Finding the strain along [001] under uniaxial stress that gives In2Co (Fddd) the wanted volume per atom

Using r2SCAN in the unnamed code, we look for the strain along [001] under uniaxial stress at which the volume per atom of In2Co (Fddd) equals 18.19 Å³ to within 0.02 Å³. Keep in mind that calculations are available only at -1.5, -0.75, 0, +0.75 and +1.5 %, so the answer has to be one of these settings.

The calculation at 0 % comes out at 18.03 Å³.

So far the result is too low. Recall that stretching a crystal usually gives it more volume. Following that, we try +1.5 % next and obtain 18.19 Å³. This meets the target of 18.19 Å³ within the tolerance, so no further runs are needed.